Using PET-OMat-S in UPET, we calculate the mean nearest-neighbour distance of 12 crystals that contain lead one at a time until one reaches 3.0373 Å, within 0.0400 Å.

The mean atomic mass is known for all candidates. The table collects it.

| candidate | mean atomic mass (u) |
|---|---|
| Au4SiPbP4 (Amm2) | 114.71 |
| Ge2Pb (P-6m2) | 117.49 |
| Si2Pb (Cm) | 87.79 |
| Na6WPbO8 (P2) | 41.06 |
| CdCu2Pb (Heusler) | 111.68 |
| Li2TlPb (Heusler) | 106.36 |
| Sn2PbTe3 (P-3m1) | 137.90 |
| GeSnPb3 (R3m) | 162.59 |
| Si3Ge5SnPb (Cm) | 77.33 |
| Pb3Se2S (Immm) | 135.27 |
| MoPbO4 (Cmmm) | 61.19 |
| CdAg2PbTeS3 (Cm) | 94.89 |

Earlier results for crystals that contain lead show that those with a higher mean atomic mass mostly have a larger mean nearest-neighbour distance. We use this to guide the choice. The first candidate is Si3Ge5SnPb. It gives 2.4842 Å. Since the value lies below the target, we move to a higher mean atomic mass and take Pb3Se2S, at 135.27 u. It yields 3.0456 Å. This is the crystal we are looking for, so the search stops here.